Runs with PBEsol in SIESTA 5.4.2 are used to find a crystal with an ionisation energy of 7.69 eV, within 0.10 eV. There are 9 films with (110) faces to choose from, and they are calculated one at a time. A prior relaxation with r2SCAN provided the structures for these calculations.

Earlier calculations give the band gap for every candidate. They are listed below.

```
candidate       crystal structure             film  band gap (eV)
InAgSe2(110)                I-42d           13.1 Å          0.887
SnC(110)              zinc blende  8.9 Å, H-capped          1.745
K2NaAlF6(110)               Fm-3m           11.5 Å          5.798
Ge(110)                      Ia-3  7.4 Å, H-capped          0.685
Cd3TeSe2(110)              Cmc2_1            4.3 Å          2.412
ZrSiO4(110)              I4_1/amd            9.4 Å          4.072
BaO2(110)                  I4/mmm           10.7 Å          2.363
MgZn4O5(110)               I4/mmm            8.5 Å          1.339
Cs2PtH3F3(110)               Fmm2            6.2 Å          2.606
```

Among films with (110) faces, a larger band gap mostly goes with a higher ionisation energy. The search uses this to pick candidates. The first candidate is MgZn4O5(110). Its ionisation energy comes out as 4.75 eV. This is below the target. The next crystal is ZrSiO4(110), whose band gap of 4.072 eV is larger. It gives 7.72 eV. This is within the tolerance. This crystal is the one sought.